### On the biaxial strain in the (001) plane required for a chosen strain normal to the plane in AsTe (rock salt)

This search looks for the biaxial strain in the (001) plane at which the strain normal to the plane of AsTe (rock salt) equals -0.39 %, with a tolerance of 0.04 %. The calculations are done with PBEsol in VASP. Results can be obtained at -1, -0.5, +0.5 and +1 %, but not at intermediate settings.

The search begins at -0.5 %, which gives 0.21 %. The current result is too high, and a crystal that is stretched in a plane usually gets thinner across it. This points to +1 % as the next setting. The run there gives -0.36 %. This is within the tolerance, and the search ends.